The aim is to find the biaxial strain in the (0001) plane at which the mean nearest-neighbour distance of CuPt (R-3m) reaches 2.627 Å, within 0.001 Å. This is determined by a series of r2SCAN calculations in the unnamed plane-wave code. Calculations are available only at the following settings: 0, +1, +2 and +3 %.

The first run, at 0 %, gives 2.640 Å. The first run used the extreme setting, and the value it gave is too high. Only settings on one side of the range remain, so +2 % is tried next. It gives 2.631 Å.

A straight line through the last two results reaches the target at about +2.9 %. The nearest available setting, +3 %, gives 2.627 Å. With this result inside the tolerance, the search is complete after three runs.